I look among 12 crystals that contain zinc for one with an effective electron mass of 0.425 mₑ, within 0.020 mₑ. Each candidate is calculated separately with PBEsol in VASP. From earlier calculations I already know the minimum direct gap of every candidate:

<table>
<tr><th>candidate</th><th>minimum direct gap (eV)</th></tr>
<tr><td>ZnSiN2 (Pna2_1)</td><td>3.610</td></tr>
<tr><td>Ba2ZnH6 (I4/mmm)</td><td>2.272</td></tr>
<tr><td>Zn3PbS4 (P3m1)</td><td>1.243</td></tr>
<tr><td>ZnCd3Se4 (Pm)</td><td>0.588</td></tr>
<tr><td>ZnPbS2 (P3m1)</td><td>1.453</td></tr>
<tr><td>Zn4CdSe3S2 (I-4m2)</td><td>1.186</td></tr>
<tr><td>ZnBeCd2Se4 (Pmm2)</td><td>1.084</td></tr>
<tr><td>Zn3Te2S (I-4m2)</td><td>1.017</td></tr>
<tr><td>ZnBeSi2As4 (I-42m)</td><td>0.614</td></tr>
<tr><td>Li2ZnCdF6 (R3)</td><td>3.802</td></tr>
<tr><td>Mg3ZnSe4 (P-6m2)</td><td>0.711</td></tr>
<tr><td>Mg2ZnCdO4 (P-4m2)</td><td>1.312</td></tr>
</table>

In earlier results for crystals that contain zinc, the minimum direct gap and the effective electron mass mostly rise together: a larger minimum direct gap usually means a larger effective electron mass. I let this guide the search.

I start with Mg3ZnSe4. The calculation gives 0.162 mₑ. Since the value is too low, I move to Ba2ZnH6, whose minimum direct gap is larger at 2.272 eV. The result is 0.417 mₑ. With this result I have found the crystal I was looking for.